Take LiNbO3 (R-3c). We change its pressure until the lattice parameter a is 5.1621 Å, within 0.0080 Å. The calculations are PET-MAD-S 1.6+D3(BJ), done in UPET. The catch is that runs exist for 0, 5, 10 and 20 GPa and for nothing in between.

The first run is at 20 GPa. It gives 5.0099 Å. Right now we are too low. From physics, pressure usually shortens the lattice parameters. So the next run should use 10 GPa. That run gives 5.0724 Å. A linear estimate from the last two points puts the target near -4.4 GPa. We run at 0 GPa, the closest available setting. That gives 5.1614 Å. This is close enough to 5.1621 Å. We are done, after three runs.